How the pressure must be set to reach the wanted volume per atom in Ge3N4 (I-43d)

The volume per atom of Ge3N4 (I-43d) is to be brought to 11.163 Å³, within 0.020 Å³, by choosing the pressure. Each run is a PBEsol calculation in VASP. We may carry out runs at 0, 2, 4 and 6 GPa and at no intermediate or additional settings.

Run 1 at 6 GPa: 10.930 Å³. The current result is too low. Given that pressure lowers the volume per atom, 4 GPa is the sensible next choice, and it yields 11.040 Å³. A linear estimate from the last two runs puts the target near 1.8 GPa. We take the closest setting, 2 GPa, and obtain 11.153 Å³. The result agrees with the target of 11.163 Å³ within the tolerance, so no further runs are needed.

The runs described above are collected in the following table, in the order they were performed.

<table>
<tr><th>pressure (GPa)</th><th>volume per atom (Å³)</th></tr>
<tr><td>6</td><td>10.930</td></tr>
<tr><td>4</td><td>11.040</td></tr>
<tr><td>2</td><td>11.153</td></tr>
</table>